Among 10 indium-doped crystals, I searched for one with a change in volume per atom within 0.200 % of 4.059 %, calculating the candidates one at a time with PBEsol in VASP.

Earlier calculations give the distance to the site's neighbours of all candidates, as listed below.

| candidate | crystal structure | defect | mean distance to neighbours (Å) |
|---|---|---|---|
| La4Sb3 | I-43d | In-doped, cell of 28 atoms | 3.346 |
| SiSnC2 | P3m1 | In-doped, cell of 48 atoms | 2.161 |
| Ti3NbO8 | Cmmm | In-doped, cell of 24 atoms | 2.135 |
| CdSnSb2 | R3m | In-doped, cell of 28 atoms | 2.809 |
| Nb3Al5 | Pmmm | In-doped, cell of 32 atoms | 2.920 |
| CdSnSe2 | P4/mmm | In-doped, cell of 32 atoms | 2.979 |
| SnPb | R-3m | In-doped, cell of 32 atoms | 3.374 |
| GeO2 | P4_2/mnm | In-doped, cell of 24 atoms | 2.082 |
| Co4Si3Ge | R3 | In-doped, cell of 32 atoms | 2.632 |
| HfSi2SnO8 | I-4m2 | In-doped, cell of 36 atoms | 1.963 |

For indium-doped crystals, earlier results indicate that a larger distance to the site's neighbours mostly goes with a smaller value of change in volume per atom, and I chose the candidates with this in mind. A first run for In-doped CdSnSb2 gives 0.554 %. That is too low, so I turned next to a crystal with a smaller distance to the site's neighbours: In-doped HfSi2SnO8, whose distance to the site's neighbours is 1.963 Å. It gives 3.977 %. This crystal meets the target of 4.059 %, and I ended the search here.